For SiC (P3m1), we look for the biaxial strain in the (0001) plane that brings the density to 3.057 g/cm³, within 0.008 g/cm³. The runs are done with PBE in VASP. Runs can only be done at -1.5, -0.75, 0, +0.75 and +1.5 %. Nothing in between is available.

At +1.5 %, the first calculation yields 2.972 g/cm³. We know that stretching a crystal usually lowers its density. With the value so far too low, the next setting to try is 0 %. It gives 3.053 g/cm³. That is close enough to the target of 3.057 g/cm³, so the search stops here after two runs.